Searching crystals that contain yttrium for a wanted maximum zone-centre phonon frequency without LO shift

Using SevenNet-l3i5 in SevenNet 0.13.0, we calculate the maximum zone-centre phonon frequency without LO shift of 15 crystals that contain yttrium, one at a time, until we find one at 167.37 cm⁻¹ within 20.00 cm⁻¹.

We already know the mean atomic mass of all candidates, as the following table shows.

```
candidate	mean atomic mass (u)
BaYO3 (Imma)	54.85
LaYAl2O6 (R32)	37.78
Lu2YAlN4 (R3m)	65.23
YAgTeS (R3m)	89.11
YScGaN3 (Cm)	40.93
NaLiY2S4 (Cm)	42.00
Y3Sc2InN6 (Cm)	46.29
Y2AlFe2Sb (Amm2)	73.04
LaYHf2O7 (Imma)	63.34
KYTi2O6 (Amm2)	31.97
LuYMgGe2 (Cmmm)	86.69
Y2Sc3GaN6 (P3m1)	38.87
YSbTeSe (R3m)	104.31
Y2ScInN4 (I4/mmm)	49.20
YTi2Al3O9 (Cmmm)	27.31
```

Earlier results for crystals that contain yttrium show that those with a higher mean atomic mass mostly have a lower maximum zone-centre phonon frequency without LO shift. We use this to guide the choice among the candidates.

1. First up is Y2ScInN4. Its maximum zone-centre phonon frequency without LO shift is 500.55 cm⁻¹.
2. That is too high, so next we take a crystal with a higher mean atomic mass: YAgTeS, whose mean atomic mass is 89.11 u. It gives 201.62 cm⁻¹.
3. Too high. The next candidate should have a higher mean atomic mass, so we pick YSbTeSe, with 104.31 u, and get 163.52 cm⁻¹.

This is the crystal that meets the target, found after three runs.